Locating the pressure that gives AlFe3 (Fm-3m) a chosen mean nearest-neighbour distance

Calculations with PBEsol, run in GPAW, are used to find the pressure at which AlFe3 (Fm-3m) has a mean nearest-neighbour distance of 2.42 Å to within 0.01 Å. Calculations are restricted to 0, 2.5, 5 and 10 GPa, with no values in between.

First run: 2.44 Å at 5 GPa.

Because pressure usually brings the atoms closer together, a value that is too high points towards 10 GPa. That setting yields 2.42 Å. That meets the target of 2.42 Å within the tolerance, and the search stops after two runs.